A crystal with a chosen formation energy among crystals that contain boron

The question is which of 12 crystals that contain boron has a formation energy of -0.3783 eV/atom, to within 0.0500 eV/atom. We answer it with rev-vdW-DF2 calculations in Quantum ESPRESSO, one candidate at a time.

We list the known mean atomic mass of all candidates below.

```
candidate  structure  mean atomic mass (u)
Al3B3PN5        P3m1                 17.87
AlB3P2N2       P-6m2                 18.67
AlBP2           C2/m                 24.93
B3PN2            R32                 15.24
AlB5P6          Amm2                 22.24
AlB2As3         Fmm2                 45.56
InB2N3          Cmcm                 29.74
B6PN5          P-62m                 13.82
GaBSbN          P3m1                 54.08
Al2GaBN4        Pmm2                 23.82
AlB7N8          Amm2                 13.42
GaBSb2N4        Pmm2                 47.51
```

The choice follows a trend from earlier results for crystals that contain boron: those with a higher mean atomic mass mostly show a higher formation energy.

1. Starting with B3PN2, we find a formation energy of -0.6607 eV/atom.
2. The value falls short of the target, and we choose Al2GaBN4, whose mean atomic mass is higher at 23.82 u. It gives -0.5662 eV/atom.
3. The straight line through the last two results meets the target at a mean atomic mass of about 40.88 u, so AlB2As3, with 45.56 u, comes next. It gives 0.4316 eV/atom.
4. The last two results place the target at a mean atomic mass of about 27.91 u on a straight line. Nearest among the remaining crystals is InB2N3 (29.74 u), which gave -0.4118 eV/atom.

This crystal meets the requirement, and no further candidates need checking.